This brief looks among 11 films that contain aluminium for one with a band gap of 1.305 eV, with a tolerance of 0.090 eV. Runs use r2SCAN+rVV10 in the unnamed plane-wave code, one candidate at a time.

I start from the mean nearest-neighbour distances of the candidates, which earlier calculations provide:

```
candidate,crystal structure,film,mean nearest-neighbour distance (Å)
Al4SbAsP2(11-20),R3m,8.0 Å,2.39
Cs3AlF6(110),Fm-3m,6.5 Å,2.13
AlInO3(10-10),P6_3/mmc,5.6 Å,1.89
Al3NiPt(11-20),P3m1,4.1 Å,2.46
AlInCu2O4(10-10),P-3m1,13.5 Å,1.88
Al4CoIr2(0001),R-3m,13.3 Å,2.48
Al3GaP2N2(11-20),P3m1,8.7 Å,2.03
AlGaIn3P5(010),Cm,4.0 Å,2.35
AlGa3PN3(010),Cm,5.0 Å,1.92
Al6CoNi3Ru2(010),Cmmm,6.2 Å,2.45
Al4GaP5(100),Imm2,7.8 Å,2.33
```

Among films that contain aluminium, a larger mean nearest-neighbour distance has mostly gone with a smaller band gap in earlier results. This guides which candidate I try next.

I start with AlInO3(10-10), which gives 2.126 eV. Too high. I pick Al3GaP2N2(11-20), with a larger mean nearest-neighbour distance of 2.03 Å, and get 1.345 eV. That puts it within the tolerance of the target, so this is the crystal sought, found after two runs.